The aim is to find the strain along [010] under uniaxial stress that brings the volume per atom of FeNi3B2 (Fmm2) to 8.536 Å³, within 0.006 Å³. Each run is a PBEsol calculation in VASP. For reference, the available settings are 0, +1, +2 and +3 %, and no others.

The search starts at +2 %, with a result of 8.615 Å³. The value so far is too high. Since stretching a crystal usually gives it more volume, the next run moves to +1 %, which gives 8.577 Å³. From the last two runs, a linear estimate gives roughly -0.1 %. The next run is at 0 %, the nearest available setting, with a result of 8.539 Å³. The value is now close enough to 8.536 Å³, and the search ends after three runs.